## A search over share of W replaced by Zr for a target lattice parameter a in W7Mo (P-4m2)

For W7Mo (P-4m2), we look for the share of W replaced by Zr that gives a lattice parameter a of 5.1123 Å, accepting a deviation of 0.0030 Å. The runs are done with LAMMPS at the EAM level. Each run must use one of the settings 0, 3.57, 7.14 and 14.29 %. Other settings are not available.

The first run, at 14.29 %, gives 5.1692 Å. The first run used a setting at one end of the available range, and its result came out too high. Only settings on one side are left to try, so the next run uses 3.57 %. It gives 5.1265 Å. A straight line through the two latest points gives about 0.0 %. We run the nearest available setting, 0 %, and get 5.1133 Å. The result is within the tolerance, which completes the search. In total we made three runs.